For Hf2GeSnO8 (Cmm2) we search for the pressure that gives a band gap of 4.82 eV within 0.02 eV. Each run is a PBE0 calculation in VASP 6.6.1. We did not relax the structures again here. They come from an earlier relaxation with PBE. Only 0, 2, 4, 6 and 8 GPa are available as settings for a run.

The first run, at 8 GPa, gives 5.09 eV. Because the first run already used an extreme setting and its value was too high, the search can only move in one direction. We tried 4 GPa next, which gives 4.92 eV. A straight line through the last two runs reaches the target at about 1.6 GPa. The nearest setting we can use is 2 GPa, and it gives 4.83 eV. This is within the tolerance, and the search is complete after three runs.